The task was to find the strain along [100] under uniaxial stress at which the uniaxial stress of Nb2O5 (P2_1/m) reached -1.765 GPa, within 0.400 GPa. This was answered with calculations using PBE+D3(BJ) in VASP. The available settings were -2.4, -1.2, +1.2 and +2.4 %, and no runs were made at other values.

Starting at -2.4 %, the calculation returned -3.758 GPa. Because more stretching needs more tensile stress, a value that was too low pointed towards +1.2 %. The run at +1.2 % gave 1.760 GPa.

A straight line through the last two runs reached the target at about -1.1 %. The nearest available setting was -1.2 %, which gave -1.867 GPa. This was close enough to the target, and we stopped the search at that point.